The pressure at which YAgO2 (P6_3/mmc) reaches a given volume per atom

The task here is to find the pressure at which the volume per atom of YAgO2 (P6_3/mmc) comes to 16.113 Å³, within 0.090 Å³. We answer it by calculation with PBEsol in the unnamed code. For this question the available settings are 0, 4, 8, 12 and 16 GPa, and the answer must be drawn from among them.

At 4 GPa, the starting point, the result is 15.629 Å³. The value so far is too low. Since pressure lowers the volume per atom, the next setting lies on the side that corrects this, and it is 0 GPa. It gives 16.147 Å³. The result meets the target of 16.113 Å³ within the tolerance, which ends the search after two runs. An interpolation between the runs places the exact value of 16.113 Å³ at about 0.26 GPa.